Biaxial strain in the (010) plane needed for the target density of V2CdO6 (C2/m)

We look for the biaxial strain in the (010) plane at which V2CdO6 (C2/m) has a density of 4.728 g/cm³, within 0.010 g/cm³. All runs use PBEsol in GPAW 26.7.0. Calculations can be run at 0, +1, +2 and +3 % and at no other settings.

At 0 %, the first run gives 4.859 g/cm³. So far the result is too high, and stretching a crystal usually lowers its density. The search therefore moves to +2 %, giving 4.729 g/cm³. The target, 4.728 g/cm³, is met within tolerance. Search complete.